In this section I look for the biaxial strain in the (001) plane that brings the minimum direct gap of KLaTi2O6 (P4/mmm) to 2.55 eV, within 0.01 eV, with calculations done in VASP 6.6.1 at the r2SCAN level. For the structures, I used geometries that had been relaxed earlier with PBE. Only the settings -2.4, -1.6, -0.8 and 0 % were available for the runs.

Starting at -0.8 %, the calculation returns 2.50 eV. The result is below the target, but with only one run it is not clear in which direction to change the setting, so I ran a second calculation at -2.4 %, giving 2.56 eV. As this falls within the allowed deviation from 2.55 eV, the search stopped here, having taken two runs in total.